The task is to find a crystal among 14 films that contain indium whose surface energy is 2.5 J/m². A deviation of 0.1 J/m² is allowed. We calculate one candidate after another with PET-MAD-S 1.6 in UPET 0.3.1.

The mean nearest-neighbour distance of each candidate was calculated earlier. The next table gives these values.

```
candidate           crystal structure    film  mean nearest-neighbour distance (Å)
TiNbInC(11-20)                  P-6m2   7.9 Å                                2.303
Ga2InP3(010)                     Imm2   5.9 Å                                2.373
GaIn2Sb2As(11-20)                P3m1   4.5 Å                                2.607
AlInCu2O4(11-20)                P-3m1   4.7 Å                                1.852
GaIn2SbP2(11-20)                 P3m1   8.5 Å                                2.506
Sc3InN4(11-20)                   R-3m   6.4 Å                                2.084
AlIn6(100)                       C2/m  17.5 Å                                3.070
Na3In2CoO6(010)                  C2/m   4.7 Å                                2.066
AlIn2As2P(010)                     Cm   6.2 Å                                2.456
Al2In3Sb3As2(100)                Imm2   6.7 Å                                2.633
Al3In2SbAs4(11-20)                R3m   6.3 Å                                2.494
GaIn3Sb2As2(010)                   Cm   8.8 Å                                2.589
Ti2InC(11-20)                P6_3/mmc   7.8 Å                                2.282
InAgSe2(110)                    I-42d  10.7 Å                                2.575
```

The choice is guided by earlier results for films that contain indium. In those, the mean nearest-neighbour distance and the surface energy mostly move in opposite directions. A larger mean nearest-neighbour distance therefore points to a lower surface energy.

We start with AlIn6(100). The result is 0.4 J/m².

This is too low. So we pick a crystal with a smaller mean nearest-neighbour distance: TiNbInC(11-20), with 2.303 Å. It gives 2.3 J/m².

The last two results give a linear estimate. The target should lie at a mean nearest-neighbour distance of about 2.222 Å. Among those left, Ti2InC(11-20) is closest at 2.282 Å. It yields 2.3 J/m².

We are below the target. Next is Sc3InN4(11-20), with a smaller mean nearest-neighbour distance of 2.084 Å. Its result is 2.5 J/m².

This is the crystal we were looking for. The search stops here.